I ask at which share of O replaced by S the lattice parameter a of MgO (rock salt) reaches 4.6682 Å, within 0.0600 Å, and answer it with SevenNet-l3i5 calculations in SevenNet. For this question I am restricted to runs at 0, 25, 50 and 100 %.

I start at 25 % and obtain 4.5076 Å. The value is below the target. A single run does not tell me the direction, so I try 50 % next and get 4.8000 Å. The target of 4.6682 Å lies between the results for 25 % and 50 %, which are neighbouring settings, but neither result is within the tolerance. The closest is 50 %, with 4.8000 Å. A straight line between the two results reaches the target at about 39 %.